This brief looks for the biaxial strain in the (001) plane at which Ge2CSO (Cc) has a band gap of 3.019 eV, to within 0.020 eV. The calculations use PBE0@PBE and are run with GPAW 26.7.0. Before these calculations, all structures were relaxed with PBE. For reference, the available settings are -1.5, -0.75, 0, +0.75 and +1.5 %, and no others.

The first run, at 0 %, gives 3.210 eV. Since the result is too high and the direction is not yet known, the next run is at −0.75 %. It yields 3.283 eV.

A straight line through the last two runs reaches the target at about +1.96 %. The nearest available setting is +1.5 %, which gives 3.024 eV. The value is now close enough to 3.019 eV, and the search ends after three runs.